### Search among crystals that contain carbon for a given formation energy

Among 13 crystals that contain carbon, the workflow seeks one with a formation energy within 0.050 eV/atom of 1.094 eV/atom, calculating the formation energy with rVV10 in the unnamed code for one candidate at a time.

The table lists the mean nearest-neighbour distance for each candidate, taken from earlier calculations.

| candidate | structure | mean nearest-neighbour distance (Å) |
|---|---|---|
| H3Se2C4NO | P-1 | 1.334 |
| CS2 | R-3c | 1.564 |
| H8C9S | P2_1/c | 1.199 |
| Te2H3C4NO | P-1 | 1.379 |
| Te2C | R-3c | 1.930 |
| H8SeC9 | P2_1/c | 1.208 |
| H5C4SNO4 | P-1 | 1.217 |
| Se2C | R-3c | 1.714 |
| Si3Ge2Sn3C4 | P3m1 | 2.095 |
| PH5C4SO4 | P-1 | 1.267 |
| H3C4S2NO | P-1 | 1.305 |
| AsH5C4SO4 | P-1 | 1.282 |
| CO2 | R-3c | 1.172 |

The choice is guided by earlier results for crystals that contain carbon: a larger mean nearest-neighbour distance there mostly comes with a higher formation energy.

H3C4S2NO comes first and gives -0.223 eV/atom. Since the value is too low, the next candidate is Te2C, whose mean nearest-neighbour distance is larger (1.930 Å). Result: 1.088 eV/atom. The search stops here, since this crystal matches 1.094 eV/atom.